The task is to find, among 14 crystals that contain nitrogen, one with a density of 5.996 g/cm³ to within 0.200 g/cm³. Candidates are calculated one by one with r2SCAN in the unnamed code. The mean atomic mass of each candidate is already known and is listed below.

<table>
<tr><th>candidate</th><th>mean atomic mass (u)</th></tr>
<tr><td>YAl4GaN6 (C2)</td><td>29.2</td></tr>
<tr><td>TaW2CN2 (Cm)</td><td>98.1</td></tr>
<tr><td>NbRuCN (R3m)</td><td>55.0</td></tr>
<tr><td>Hf3Ge3N8 (R-3m)</td><td>61.8</td></tr>
<tr><td>MgTiN2 (R-3m)</td><td>25.0</td></tr>
<tr><td>TiNbCN (P4mm)</td><td>41.7</td></tr>
<tr><td>ScAlIn2N4 (P-42m)</td><td>44.7</td></tr>
<tr><td>YInN2 (P4/nmm)</td><td>57.9</td></tr>
<tr><td>Y2Al2GaInN6 (P1)</td><td>41.7</td></tr>
<tr><td>YSc3Al4In4N12 (P3m1)</td><td>40.0</td></tr>
<tr><td>ZrTi4Nb3N8 (R3m)</td><td>42.1</td></tr>
<tr><td>NbMoN2 (Pnnm)</td><td>54.2</td></tr>
<tr><td>Ga5AsP3N (Imm2)</td><td>53.0</td></tr>
<tr><td>HfGeN2 (P-6m2)</td><td>69.8</td></tr>
</table>

In earlier results for crystals that contain nitrogen, those with a higher mean atomic mass have mostly shown a higher density. The search makes use of this.

The search begins with NbMoN2, which gives 8.671 g/cm³.

The value lies above the target, so YSc3Al4In4N12, whose mean atomic mass of 40.0 u is lower, is calculated next, giving 6.006 g/cm³.

With the target of 5.996 g/cm³ met within the tolerance, the search ends here, after two runs, with this crystal.